Among 12 crystals that contain tin, a crystal with an elastic constant C13 of 47.28 GPa, within 2.00 GPa, was sought. Candidates were calculated one after another using PET-OMAD-S in UPET.

The following values of mean nearest-neighbour distance, one per candidate, came from earlier calculations.

```
candidate	structure	mean nearest-neighbour distance (Å)
CuSnP2	I-42d	2.32
GeSnPb3C3	R3m	2.31
BaSnS3	P6_3/mmc	2.72
SiSn9	R3m	2.75
Si2Ge3Sn	I-4m2	2.45
SnPb2SeS2	P-3m1	2.93
SiGe2Sn	P-4m2	2.48
Pt6SiGeSn	P-6	2.51
Mg4Si3SnN8	R3m	1.83
Mg4SiSn3N8	R3m	1.94
Sn4PbS5	I4/mmm	2.85
HfSnTe4	I-4	2.74
```

In earlier results for crystals that contain tin, a lower elastic constant C13 was mostly found where the mean nearest-neighbour distance was larger. This trend guided the search.

1. SnPb2SeS2 was calculated first and gave 44.92 GPa.
2. The value was too low. The search moved to a smaller mean nearest-neighbour distance with Sn4PbS5 (2.85 Å), which gave 15.90 GPa.
3. The result for Sn4PbS5 moved away from the target, against the rule of thumb, so mean nearest-neighbour distance was not all that counted. The search continued. Since the last result fell short of the target, SiGe2Sn was tried next, as its mean nearest-neighbour distance of 2.48 Å was smaller. It gave 45.90 GPa.

Its result lay close enough to the target of 47.28 GPa, so this was the crystal that was looked for.